The aim was to find the pressure that brings the lattice thermal conductivity at 300 K of YNiBi (half-Heusler) to 10.84 W/(m K), within a tolerance of 0.20 W/(m K), on the basis of PET-MAD-S 1.6 calculations carried out in UPET 0.3.1. Runs can be carried out only at 0, 2, 4 and 8 GPa, with no intermediate settings.

The first run, at 0 GPa, gives 6.47 W/(m K). With the first run placed at one end of the range of settings and its result too low, all remaining candidates lie on a single side. Among them, 4 GPa comes next, and it gives 8.82 W/(m K).

A straight line through the last two runs reaches the target at about 7.4 GPa. The nearest available setting is 8 GPa, which gives 10.97 W/(m K). Since this is within the tolerance, the search is complete after three runs.